**Screening crystals of four elements by minimum direct gap**

Which of 11 crystals of four elements reaches a minimum direct gap of 2.70 eV, within 0.10 eV? We answer by computing candidates in turn with PBE in GPAW 26.7.0.

Earlier calculations give the formation energy of each candidate, as listed below.

| candidate | structure | formation energy (eV/atom) |
|---|---|---|
| K4ZnSbAs | R3m | -0.449 |
| CoAgSO | R3m | -0.327 |
| CaZr2SnO6 | Pmm2 | -2.839 |
| Na2Tl2PBr | P4mm | -0.454 |
| HfTiPb2Se6 | Pmm2 | -0.773 |
| HfTi2Pb3O9 | P4mm | -2.343 |
| HfIn2GeO7 | Cm | -2.032 |
| Zn3Pb5SeS7 | P3m1 | -0.497 |
| HfSi2GeO8 | I-4m2 | -2.390 |
| LaYAl2O6 | R32 | -3.243 |
| Sc2SiSnO7 | Cm | -2.737 |

Earlier results for crystals of four elements show that a higher formation energy mostly goes with a smaller minimum direct gap. This trend guides the choice of candidates.

HfTiPb2Se6 is calculated first. The result is 0.61 eV.

Since the value is below the target, we try HfTi2Pb3O9, with a lower formation energy of -2.343 eV/atom. This gives 2.71 eV.

It matches 2.70 eV within the tolerance. The search ends after two runs.